At which strain along [11-20] under uniaxial stress does the density of LuAuGe (P6_3mc) come to 12.545 g/cm³, within 0.004 g/cm³? This is determined with AM05 in SIESTA 5.4.2. Runs exist for -0.75, 0, +0.75 and +1.5 % and for no other setting.

The first run, at 0 %, gives 12.575 g/cm³. The result is too high. It is known that stretching a crystal usually lowers its density, which points to +1.5 %. The run at +1.5 % gives 12.517 g/cm³. From a straight line through the last two results, the target lies at about +0.78 %. We run at +0.75 %, the nearest setting available, and obtain 12.546 g/cm³. This lies within tolerance, so the search stops after three runs.